I looked for the pressure at which the mean nearest-neighbour distance of FeCo (CsCl type) reaches 2.3838 Å, within 0.0007 Å, by calculating it with LDA in VASP 6.6.1. Only 0, 1.5, 3 and 4.5 GPa can be used as settings.

Starting at 1.5 GPa, I obtain 2.3881 Å.

The value so far is too high. Since pressure usually brings the atoms closer together, I moved to 3 GPa, which gave 2.3836 Å. This run, at 3 GPa with 2.3836 Å, satisfies the target, and I stopped the search after two runs.